### Finding a crystal with a chosen maximum atomic spin moment among crystals of two elements

We look for a maximum atomic spin moment of 3.039 μB, within 0.100 μB, among 12 crystals of two elements. The candidates are calculated one after the other with PBEsol, run in PySCF. A different method, PBE, was used to relax the structures first. Earlier calculations provide a useful starting point. The table lists the density of states near the Fermi level of every candidate.

| candidate | DOS within 0.2 eV of the Fermi level (states/eV per atom) |
|---|---|
| MnSi (P2_13) | 0.617 |
| Ni3Ag (Fm-3m) | 1.589 |
| CoRh (P4/mmm) | 1.225 |
| ErBi (rock salt) | 6.008 |
| RuMo (CsCl type) | 1.986 |
| CoRh (WC type) | 1.069 |
| PrHg2 (P6/mmm) | 3.436 |
| ErLu (WC type) | 3.893 |
| TiCo (CsCl type) | 1.411 |
| CoRh (CsCl type) | 1.394 |
| ErY (WC type) | 1.621 |
| SmCd (CsCl type) | 4.665 |

We can make use of earlier results for crystals of two elements. In those, the density of states near the Fermi level and the maximum atomic spin moment mostly rise together, so a higher density of states near the Fermi level points to a larger maximum atomic spin moment. We begin with RuMo. Its maximum atomic spin moment comes out as 0.303 μB. The result falls short of the target. So we look for a higher density of states near the Fermi level and take SmCd, with 4.665 states/eV per atom. Its result is 6.006 μB. A linear estimate from the last two results points to a density of states near the Fermi level of about 3.271 states/eV per atom. Among the remaining crystals, PrHg2 is closest at 3.436 states/eV per atom, and it yields 2.745 μB. Drawing a straight line through the last two results, we expect the target near a density of states near the Fermi level of 3.547 states/eV per atom. The closest remaining candidate is ErLu at 3.893 states/eV per atom, and it gives 3.005 μB. We are now within the tolerance, so this is the crystal the search was meant to find.